At what biaxial strain in the (0001) plane does the minimum optical phonon frequency of PtSe2 (CdI2 type) reach 156.91 cm⁻¹, within 0.40 cm⁻¹? Calculations with PBE+D3(BJ) in GPAW 26.7.0 were used to find out. Calculations are available only at the following settings: 0, +0.8, +1.6 and +2.4 %.

At 0 %, the starting point, the result is 159.40 cm⁻¹.
The first run sat at one end of the available settings and its value came out too high. That leaves only the settings on one side, so the next run uses +0.8 %, which gives 156.86 cm⁻¹.
The search is finished: the result lies within the tolerance, reached in two runs.